We seek the biaxial strain in the (001) plane at which ZnTe (zinc blende) has a band gap of 1.084 eV, to within 0.005 eV, and we use PBE in FLEUR MaX-R8.1 to find it. The calculations cover only the settings -0.75, 0, +0.75 and +1.5 %.

A first calculation at +1.5 % returns 0.935 eV. The search begins at one end of the available settings. The result lies below the target, which points the search inward. The run with 0 % follows and gives 1.071 eV. We continue in the same direction, since the last step does not go far enough, and run at -0.75 %. This gives 1.083 eV. The value falls within the tolerance, which concludes the search.